Calculations with rVV10 in VASP are used to identify the pressure that brings the mean nearest-neighbour distance of Al4TeSeS2 (P3m1) to 2.4156 Å, within 0.0030 Å. For this purpose, computations are limited to the values 0, 1.5, 3 and 6 GPa.

An initial calculation at 0 GPa yields 2.4716 Å.

The result so far is too high. The relation that pressure usually brings the atoms closer together determines the side on which the search continues, and the calculation at 3 GPa yields 2.4412 Å.

A straight line through the last two runs reaches the target at about 5.5 GPa. The nearest available setting is 6 GPa, which gives 2.4159 Å.

With 2.4159 Å at 6 GPa, the target is reached. The search thus concluded after three runs.